### Adjustment of pressure to reach the required minimum direct gap of LaScO3 (P3m1)

The task is to determine the pressure that brings the minimum direct gap of LaScO3 (P3m1) to 4.22 eV within 0.01 eV. All runs use SCAN in GPAW. Calculations can be carried out for 0, 1.5, 3 and 4.5 GPa only, and at no other setting.

A first calculation at 0 GPa returns 4.17 eV. First run at an extreme setting: value too low. Remaining settings are all on one side. Next run: 1.5 GPa, result 4.21 eV. The target of 4.22 eV is met within tolerance, and the search stops here.